Calculations with PBEsol in GPAW 26.7.0 are used to determine the biaxial strain in the (11-20) plane at which K3Li3AsP (R3m) attains an in-plane stress of 0.334 GPa, to within 0.060 GPa. Only the settings -1.5, -0.75, +0.75 and +1.5 % are open to calculation, which means that the value in question has to be located within this fixed set.

At -0.75 %, the starting point, the result is -0.319 GPa. It is known that more stretching needs more tensile stress. With the current value too low, this fixes the side on which the search must continue, and the run with +0.75 % returned 0.298 GPa. That is close enough to 0.334 GPa, so no further run is needed.